Which of the crystals that contain iodine has the wanted density

Among 13 crystals that contain iodine, one with a density of 4.57 g/cm³ is wanted. Results within 0.10 g/cm³ count as a match. The density comes from r2SCAN calculations in VASP 6.6.1, done for one candidate after another.

The table below shows the known mean atomic mass of each candidate.

```
candidate    structure  mean atomic mass (u)
Hg2IBr            I4mm                 152.0
PbP2H5CI3         Amm2                  55.6
Cs2LiLaI6        Fm-3m                 117.3
K2TaI6           Fm-3m                 113.4
CuI               Cmcm                  95.2
Cs3SnPb2I9       P-3m1                 138.3
Cd2Bi2S4IBr         Cm                  97.8
Ba2HI2F         P2_1/m                  91.4
K2PbIF6          Fm-3m                  52.6
InI               Cmcm                 120.9
Li8I7Cl          Fm-3m                  61.2
Au4IN            I-4m2                 154.8
CsRbPtI6         F-43m                 130.5
```

Among crystals that contain iodine, a higher mean atomic mass mostly goes with a higher density. This is known from earlier results. It helps us choose the next candidate.

The search begins with CsRbPtI6. Its density is 5.17 g/cm³.

This result is too high. So the next candidate should have a lower mean atomic mass. I chose InI, with a mean atomic mass of 120.9 u. It gives 5.30 g/cm³.

The rule of thumb did not work for InI. Its result moved away from the target. Clearly, the mean atomic mass is not the only factor. The search goes on. Since the value is too high, the search moves to a lower mean atomic mass. The next candidate is K2TaI6, with 113.4 u. It gives 4.56 g/cm³.

This crystal meets the target. No further candidates need to be checked.